What biaxial strain in the (010) plane brings the mean nearest-neighbour distance of SrNb2C2 (P2/m) to a target value

To find the biaxial strain in the (010) plane at which the mean nearest-neighbour distance of SrNb2C2 (P2/m) comes to 2.2498 Å (within 0.0020 Å), I ran SevenNet-l3i5 calculations in SevenNet. Runs were only possible at -2, -1, 0, +1 and +2 %, so the answer is limited to those points.

Starting at 0 %, the result is 2.2639 Å. Here the physics helps: stretching a crystal usually moves its atoms apart. With the current value too high, the search moves to -1 %, giving 2.2554 Å. Linearly, the last two runs point to about -1.7 %. I used -2 %, the nearest setting, and got 2.2457 Å. Neither -2 % nor -1 % gets within tolerance, although 2.2498 Å lies between their results and no setting sits between them. Best of the two is -2 % with 2.2457 Å. Linear interpolation suggests the target corresponds to about -1.6 %.